This part looks for a crystal among 13 films that contain selenium whose work function is 4.40 eV, with a tolerance of 0.04 eV. Candidates are calculated one after the other with PBEsol, using Quantum ESPRESSO. From previous calculations, the mean nearest-neighbour distance is known for all of the candidates. These values are collected in the table.

```
candidate        crystal structure    film  mean nearest-neighbour distance (Å)
CuSe2(001)                    Pa-3  12.1 Å                               2.4027
Pb4SeS3(11-20)                R-3m  10.5 Å                               2.8390
InMo3Se3(0001)              P6_3/m   9.0 Å                               2.6258
TiSe(100)                     Pnma  12.8 Å                               2.5329
TlCu2Se2(101)               I4/mmm  11.0 Å                               2.5423
Ti9Se2(010)                   Pbam  23.0 Å                               2.6252
PdTeSe(11-20)                 P3m1   5.9 Å                               2.5186
ZrSiSe(100)                 P4/nmm   3.6 Å                               2.5125
LiNiSeS(11-20)                P3m1   5.2 Å                               2.2762
Pb3Se2S(100)                  Immm   6.4 Å                               2.9029
Cs2NbCuSe4(100)               Fddd   7.2 Å                               2.6499
Mn2SeS(11-20)                 P3m1   8.0 Å                               2.3821
PdSe2(001)                    Pa-3   6.3 Å                               2.4627
```

Among films that contain selenium, the work function has mostly been found to decrease as the mean nearest-neighbour distance becomes larger in earlier results, so this helped decide which candidate to try next.

The first candidate is PdTeSe(11-20), and its work function comes out as 4.97 eV.

The value is too high. The next choice is therefore Pb4SeS3(11-20), which has a larger mean nearest-neighbour distance of 2.8390 Å, and its result is 4.38 eV.

This result is close enough to the target of 4.40 eV, so the search ends with this crystal after two runs.